**Target estimated Vickers hardness within crystals of space group P3m1 that contain arsenic: candidate search**

The search covers 9 crystals of space group P3m1 that contain arsenic, with a target estimated Vickers hardness of 3.95 GPa and a tolerance of 0.10 GPa. Calculations are made with PET-MAD-S 1.6+D3(BJ) in UPET, one candidate at a time. The table below lists the formation energy of every candidate, as obtained in earlier calculations.

| candidate | formation energy (eV/atom) |
|---|---|
| Ga6As5P | -0.437 |
| Al6As5P | -0.605 |
| Al3As2P | -0.632 |
| In3As2P | -0.360 |
| AlInSbAs | -0.309 |
| In3SbAsP | -0.273 |
| In6As5P | -0.357 |
| AlInAsP | -0.456 |
| GaAlAs2 | -0.508 |

In choosing among the candidates, use is made of the observation that, for crystals of space group P3m1 that contain arsenic, a higher formation energy mostly goes with a lower estimated Vickers hardness.

For GaAlAs2, the first candidate, the estimated Vickers hardness comes out as 6.08 GPa.

The result is too high. In3SbAsP, whose formation energy is higher at -0.273 eV/atom, follows and gives 3.61 GPa.

A straight line through the last two results puts the target at a formation energy of about -0.305 eV/atom. AlInSbAs comes nearest among those left (-0.309 eV/atom) and gives 3.88 GPa.

The search among the crystals ends here, since this one fulfils the condition.